Selecting from crystals of three elements by Young's modulus

Using UPET with PET-OMat-S, we calculate the Young's modulus of 13 crystals of three elements, one at a time, until one reaches 140.18 GPa within 20.00 GPa. From earlier calculations, the candidates have the following values of volume per atom.

| candidate | structure | volume per atom (Å³) |
|---|---|---|
| VNiSi | half-Heusler | 13.64 |
| Nb3Al7Ru2 | Fmmm | 15.81 |
| Al5Cu3Ir | Imm2 | 14.83 |
| HfTaSi2 | P4/mmm | 18.02 |
| Cr4MoN5 | P-6m2 | 8.53 |
| RhIrW2 | Pmma | 15.06 |
| CoAuSn2 | R3 | 20.18 |
| Ta4FeS8 | F-43m | 19.38 |
| Ta3VC4 | C2/m | 10.77 |
| TaFe2B4 | Immm | 8.58 |
| Zr3W2Si3 | P6_3/mcm | 17.10 |
| Al3In3Ni2 | P2/m | 18.07 |
| HgPbTe2 | P4/mmm | 32.54 |

In earlier results for crystals of three elements, candidates with a larger volume per atom were mostly those with a lower Young's modulus. This informs which one we try next.

The first candidate is Zr3W2Si3, with a Young's modulus of 225.48 GPa. The value is above the target. The next candidate should have a larger volume per atom. CoAuSn2 has 20.18 Å³, and it gives 77.93 GPa. Fitting a straight line to the last two results gives a volume per atom near 18.88 Å³. Running Ta4FeS8, at 19.38 Å³, yields 64.67 GPa. For Ta4FeS8, the value went the wrong way despite its volume per atom, which shows that other factors matter too. The search goes on. Since the value falls short, we try HfTaSi2, whose volume per atom is smaller at 18.02 Å³. It gives 126.73 GPa. That matches the target of 140.18 GPa, so this is the crystal sought.